I search for the share of N replaced by P that brings the distance to the site's neighbours of Zr3HfN4 (Cmmm) to 2.472 Å ± 0.004 Å, calculating with PET-OMat-S in UPET. The settings I can compute are limited to 0, 6.25, 12.5 and 25 %.

At 25 %, the result is 2.523 Å.

My first run used the setting at one end of the range, and its result came out too high. That leaves only settings on one side, so I ran 6.25 % next, which gives 2.460 Å.

Fitting a straight line to the last two runs, I expect the target near 9.8 %. The run at 12.5 %, the nearest option, gives 2.470 Å.

This result lies within the tolerance of the target, and I stop after three runs.